**Searching crystals that contain indium for a crystal with a wanted mean nearest-neighbour distance**

Among 12 crystals that contain indium, we look for a mean nearest-neighbour distance of 2.1360 Å, allowing 0.0200 Å. Candidates are calculated one after another with SevenNet-0+D3(BJ) in SevenNet. We list the known mean atomic mass for each candidate here.

| candidate | structure | mean atomic mass (u) |
|---|---|---|
| AlGaIn2As4 | R3m | 78.25 |
| AlGa4InAs6 | Cm | 72.52 |
| InAs | zinc blende | 94.87 |
| YIn3N4 | C2/m | 61.17 |
| Y2GaInN4 | P-42m | 52.30 |
| In6BSb7 | R3 | 110.86 |
| Sc6InN7 | Immm | 34.47 |
| Ga3In2N5 | R3m | 50.88 |
| Ga2In2TeSe3 | P3m1 | 91.70 |
| In4Si3GeO14 | R-3m | 38.19 |
| GaInBi2O6 | P-6m2 | 69.85 |
| LaInO3 | R-3c | 60.35 |

Since earlier results for crystals that contain indium mostly pair a higher mean atomic mass with a larger mean nearest-neighbour distance, we choose candidates accordingly.

InAs comes first, and its mean nearest-neighbour distance is 2.6431 Å. The result is above the target. Next is Ga3In2N5, with a lower mean atomic mass of 50.88 u, giving 1.9968 Å. By a linear estimate the target lies at a mean atomic mass of about 60.35 u. LaInO3 (60.35 u) is the nearest candidate left and gives 2.1982 Å. To bring the value down, the search moves to a lower mean atomic mass and takes Y2GaInN4 (52.30 u), which gives 2.1023 Å. We stop the search after four runs. Our results indicate a mean atomic mass in the range from 52.30 u to 60.35 u for the wanted crystal, aiming at 2.1360 Å. None of the candidates not yet tried falls within this window. Y2GaInN4's result, 2.1023 Å, came closest.